### The density of Sc2ZnO4 (spinel) as a function of biaxial strain in the (001) plane

This section locates, by PBEsol calculations in the unnamed plane-wave code, the biaxial strain in the (001) plane for which the density of Sc2ZnO4 (spinel) equals 4.53 g/cm³ within 0.01 g/cm³. Calculations are available only at -2, -1, 0, +1 and +2 %.

The first run, at +1 %, gives 4.39 g/cm³. The value so far is too low. Since stretching a crystal usually lowers its density, the next run used −1 %, which gave 4.48 g/cm³. A straight line through the two most recent points meets the target near −2.1 %. The run at −2 %, the nearest possible setting, yields 4.53 g/cm³. With this, the search for 4.53 g/cm³ is complete after three runs.